# Target band gap: a search across crystals of four elements

Among 9 crystals of four elements, I searched for one whose band gap equals 1.2 eV to within 0.2 eV, using optB86b-vdW+U calculations in VASP, one candidate at a time. I took the geometries from a prior relaxation with PBE. The following table lists the mean atomic mass of each candidate, which was known before the search.

| candidate | structure | mean atomic mass (u) |
|---|---|---|
| Zr2HfTiO8 | Amm2 | 44.7 |
| Sr2ZrMnO6 | P4/mmm | 41.7 |
| Zr2HfTiSe8 | Amm2 | 86.7 |
| LiNiP3O9 | R3 | 21.6 |
| TaNb2VO10 | Pm | 41.3 |
| Sr2ZrNbO6 | P4/mmm | 45.5 |
| RbNiP3O9 | R3 | 27.2 |
| Zr2HfTiS8 | Amm2 | 55.4 |
| CsNiP3O9 | R3 | 30.6 |

To choose among the candidates, I relied on earlier results for crystals of four elements: in these, the band gap is mostly smaller where the mean atomic mass is higher.

The band gap of LiNiP3O9, the first candidate, is 4.4 eV. Since the result exceeds the target, the next candidate has a higher mean atomic mass. I took Zr2HfTiS8 (55.4 u) and obtained 1.2 eV. That is within the tolerance of the target, and I stopped the search at this crystal.